Searching crystals that contain arsenic for a target minimum direct gap

Which of 12 crystals that contain arsenic has a minimum direct gap of 1.275 eV, within 0.090 eV? Candidates are calculated one at a time with TASK using GPAW. Before these calculations, all structures had been relaxed with PBE. Each candidate has a known mean atomic mass. These values are listed here.

```
candidate    structure  mean atomic mass (u)
GaAl3As4            Pm                 56.29
CaMgAsI           Pmm2                 66.55
Ga3SbAs2            Cm                 80.13
Ga2SbAs          P-4m2                 84.03
GaAs       zinc blende                 72.32
Al3Sb2As          P3m1                 66.56
InAs       zinc blende                 94.87
Mg2AsCl            R3m                 39.75
MgSiAs2         Pna2_1                 50.56
CaIn2As2      P6_3/mmc                 83.91
CeAg2As2         P-3m1                101.14
Al2GaAsP2         P3m1                 43.43
```

Candidates are chosen with one trend in mind. In earlier results for crystals that contain arsenic, those with a higher mean atomic mass mostly show a smaller minimum direct gap.

The first crystal tried is CaMgAsI, with a minimum direct gap of 3.061 eV. The value exceeds the target. The search moves to a higher mean atomic mass. CeAg2As2 has 101.14 u and gives 0.678 eV. The last two results, joined by a straight line, suggest a mean atomic mass of about 92.47 u. InAs is nearest among those left, at 94.87 u. It gives 0.385 eV. This goes against the rule of thumb. InAs moved the result away from the target. Factors other than the mean atomic mass play a part. Since the value lay below the target, the next candidate was Ga3SbAs2, which has a lower mean atomic mass of 80.13 u, and its calculation returned 0.218 eV. The result for Ga3SbAs2 moved away from the target, against the rule of thumb. So the mean atomic mass is not all that counts. The search goes on. To bring the value up I take Al3Sb2As, whose mean atomic mass of 66.56 u is lower. It yields 1.372 eV. A linear estimate from the last two results points to a mean atomic mass near 67.70 u. The closest remaining candidate is GaAs (72.32 u). Its result is 1.215 eV. This crystal meets the target. No further candidates were checked.